The ionisation energy of sheets that contain selenium and the search for a target value

We search 12 sheets that contain selenium for an ionisation energy of 5.56 eV, within 0.05 eV, and calculate the ionisation energy for one candidate at a time with PBEsol+D3 in GPAW 26.7.0. The crystal structures come from an earlier relaxation with PBE+D3(BJ).

Earlier calculations supply the band gap for all candidates, and I list them here.

```
candidate	form	band gap (eV)
BiSbTe2Se	turned 180°, Te over Sb	0.5
InBiSe3	single layer	0.6
Ga3SeS2	single layer	2.2
GaInSe2	4 layers	0.6
Bi2Se3	single layer	0.8
In2SeS	2 layers	1.1
BiSbTeSe2	parallel, Se over Se	0.7
SnSeS	3 layers	0.8
Sb2Te2Se	2 layers	0.4
InSe	3 layers	1.3
Sb2Se3	2 layers	0.7
GeSn2Se6	2 layers	0.3
```

The choice follows a trend from earlier results. In sheets that contain selenium, the ionisation energy is mostly higher when the band gap is larger.

The first candidate is Sb2Se3, and its ionisation energy is 4.87 eV. Because the result is too low, we move to a larger band gap and choose InSe (1.3 eV). Its result is 5.50 eV. With the result below the target, we turn to a larger band gap. The candidate Ga3SeS2 has a band gap of 2.2 eV and gives 6.06 eV. The search toward the target of 5.56 eV ends without a match. Based on the results and the rule I follow, the band gap should lie between 1.3 eV and 2.2 eV, but none of the candidates I have not yet tried falls there. The closest value belongs to InSe: 5.50 eV.